The search is among 12 crystals of space group Cmm2. The target is a mean nearest-neighbour distance of 2.6967 Å, within 0.0400 Å. Calculations are made singly, with PBE in GPAW 26.7.0.

The mean atomic mass of each candidate is available beforehand. It is shown here.

```
candidate    mean atomic mass (u)
Zr3HfNb2Zn6                    86
ZrHfSi2O8                      38
ReMo                          141
HfTiV2O8                       38
CdHg3Te2Se2                   141
WMoO6                          47
Si3Ge2SnC2                     47
Zn3Cd3Se2C2                    72
Ta2WMoSi8                      72
Nb2WMo3                       110
ZrTi2Pb3O9                     64
Hf2NbMoC4                      74
```

For crystals of space group Cmm2, earlier results indicate that mean atomic mass and mean nearest-neighbour distance mostly rise together. The candidates are chosen with this in mind.

A first calculation is made for Ta2WMoSi8. It gives 2.6469 Å. This is too low. So a crystal with a higher mean atomic mass is taken next: Hf2NbMoC4, with 74 u. It gives 2.2360 Å. The result for Hf2NbMoC4 moved away from the target. This goes against the rule of thumb. So the mean atomic mass is not all that counts. The search is continued. Since the value falls short of the target, we choose a higher mean atomic mass: ReMo (141 u), which gives 2.7075 Å. This crystal is accordingly the one looked for, and no further crystals are examined.